The refractive index at 193 nm of 14 crystals of four elements is calculated one candidate at a time, with PBEsol in VASP, until one reaches 2.80 within 0.05.

The band gap of each candidate, known from earlier calculations, is listed below.

```
candidate    structure  band gap (eV)
TiTaSn2O6        Fm-3m            0.0
ZnCu2SiSe4       I-42m            0.4
Ba2TaBiO6         C2/m            2.4
LaLu2YO6        Pmn2_1            4.4
SrCaZr2O6       P4/mmm            3.3
BaHfN2O8         P-3m1            3.1
Co2CuPtO4         P2/m            0.0
CdCu2SiTe4        Aem2            0.2
CsCd4AsN2       P4/mmm            0.0
ZrZnAg2Se4       I-42m            0.9
Mg4ZnHgAs4        P3m1            0.0
Ca12Si3SnO4      Im-3m            0.0
Zn3Cd2TeS4         R3m            0.0
AlGaTeS2          Imm2            1.9
```

For crystals of four elements, earlier results link a larger band gap to a higher refractive index at 193 nm in most cases. The choice follows this rule.

1. The first candidate is Co2CuPtO4, with a refractive index at 193 nm of 1.61.
2. The result lies below the target, so SrCaZr2O6 is tried next, as its band gap is larger (3.3 eV). It gives 1.94.
3. The value falls short of the target, so the next candidate has a larger band gap. LaLu2YO6, at 4.4 eV, gives 2.77.

This is within the tolerance, and the search stops at this crystal after three runs.